Using CP2K with PBE, we calculate the maximum atomic spin moment of 8 films that contain manganese, one at a time, until one reaches 4.502 μB within 0.060 μB. Structural relaxation was done separately, with LDA. From earlier calculations, the candidates have the following values of density of states near the Fermi level.

| candidate | crystal structure | film | DOS within 0.2 eV of the Fermi level (states/eV per atom) |
|---|---|---|---|
| MnAl2Ni(110) | P4/mmm | 5.9 Å | 0.7 |
| MnZn2Ni(110) | P4/mmm | 7.4 Å | 0.7 |
| MnMoN2(11-20) | P6_3/mmc | 4.2 Å | 0.7 |
| MnCrGe2(110) | Heusler | 8.2 Å | 0.6 |
| MnPt3(111) | Cu3Au type | 6.7 Å | 1.0 |
| Mg2MnZn3S6(110) | – | 7 Å, Mg at the surface | 0.1 |
| MnZnS2(110) | – | 7 Å, Mn at the surface | 0.2 |
| MnZn3Sn2S6(110) | – | 7 Å, Sn at the surface | 0.1 |

Earlier results for films that contain manganese show that those with a higher density of states near the Fermi level mostly have a smaller maximum atomic spin moment, which guides our choice among them. Starting with MnAl2Ni(110), we obtain a maximum atomic spin moment of 3.204 μB. The result is below the target. Next is MnZnS2(110), with a lower density of states near the Fermi level of 0.2 states/eV per atom, giving 4.479 μB. This crystal is the one we were looking for, and the search ends here after two runs.